The minimum direct gap of GaSe (R3m) is to reach 0.31 eV, within 0.01 eV, by a suitable choice of strain along [11-20] under uniaxial stress. Calculations with rVV10 in the unnamed code find it. We may compute the crystal at -0.8, 0, +0.8 and +1.6 % and at no other setting.

At +0.8 %, the first run gives 0.24 eV. Too low. A single run does not tell the direction, so we try +1.6 % as well and get 0.18 eV. A straight line through the last two runs reaches the target at about -0.13 %. The nearest available setting is 0 %, which gives 0.31 eV. Close enough to 0.31 eV, within the tolerance. Done.